We seek the pressure at which BaZrAl2O6 (P2_1/c) has a volume per atom of 13.201 Å³, to within 0.050 Å³. The answer comes from r2SCAN calculations run in VASP. The accessible settings are limited to 0, 2.5, 5 and 10 GPa.

The search begins at 0 GPa, which yields 13.664 Å³. So far the value is too high. The relevant fact is that pressure lowers the volume per atom. Accordingly, 5 GPa is tried next. Its result is 13.172 Å³. This meets the target of 13.201 Å³ within the tolerance. Two runs were needed in total.